Mean nearest-neighbour distance of Ag2Ru (antifluorite) as a function of thickness of a film with (111) faces

The thickness of a film with (111) faces at which Ag2Ru (antifluorite) attains a mean nearest-neighbour distance of 2.659 Å, within 0.002 Å, is sought through calculations with PET-OMat-S in UPET 0.3.1. Results are available solely for 3.6, 7.2, 10.8 and 14.4 Å.

At 14.4 Å the result is 2.664 Å. Since the result at the extreme setting was already too high, the search continues on the one remaining side with 7.2 Å, which gives 2.631 Å. The runs at 7.2 Å and 14.4 Å enclose the target, and 10.8 Å, lying between them, gives 2.660 Å. As this lies within the tolerance, no further runs are needed. The search took three runs.